The task is set for HfSeS (R3m). At which strain along [1-100] under uniaxial stress does its volume per atom come to 23.67 Å³, within 0.03 Å³? Calculations with r2SCAN+D3(BJ) in VASP are used to answer this. Available settings: -2.4, -1.2, 0, +1.2 and +2.4 %. No other settings can be run.

The first run is made at 0 %. It gives 23.51 Å³.

The present value is too low. The side to search is set by a known relation: stretching a crystal usually gives it more volume. Accordingly +1.2 % is used. It yields 23.66 Å³.

With this, the tolerance is met after two runs. No further runs are made.